We search 15 films with (100) faces for a work function of 3.75 eV, within 0.09 eV, calculating one candidate at a time with PBE in GPAW.

From earlier calculations we already have the mean nearest-neighbour distance of each candidate, and we put them in a table.

\begin{tabular}{lrrr}
\hline
candidate & crystal structure & film & mean nearest-neighbour distance (Å) \\
\hline
Al2Ru(100) & I4/mmm & 4.7 Å & 2.59 \\
Li2Mg(100) & Cmcm & 4.9 Å & 3.01 \\
GaSn(100) & I-4m2 & 11.1 Å & 2.86 \\
NaCdAu2Ge2(100) & Imm2 & 6.4 Å & 2.69 \\
Cu2Sb(100) & P4/nmm & 4.0 Å & 2.53 \\
TaNbSe8(100) & P422 & 18.0 Å & 2.59 \\
TaVP2(100) & Imm2 & 6.5 Å & 2.37 \\
LiCu2P2(100) & I4/mmm & 3.9 Å & 2.28 \\
CaTiBePb2(100) & P4/nmm & 6.7 Å & 2.73 \\
Co3PdGe4(100) & C2/m & 11.6 Å & 2.40 \\
Zr3Ga2(100) & P4/mbm & 11.0 Å & 2.74 \\
BaZn2Ga2(100) & P4/nmm & 4.5 Å & 2.73 \\
Rb2PtS2(100) & Immm & 7.4 Å & 2.64 \\
MgCu2SnSe4(100) & C2/m & 19.0 Å & 2.56 \\
Al5Sb3P2(100) & – & 14 Å, P at the surface & 2.65 \\
\hline
\end{tabular}

We lean on a trend from earlier results. In films with (100) faces, the ones with a larger mean nearest-neighbour distance mostly show a smaller work function, and that tells us where to look. The first candidate is Cu2Sb(100), which gives 4.78 eV. The result is above the target, so we go for a larger mean nearest-neighbour distance. With Zr3Ga2(100), at 2.74 Å, we get 3.69 eV. That is the one we want, so we stop the search after two runs.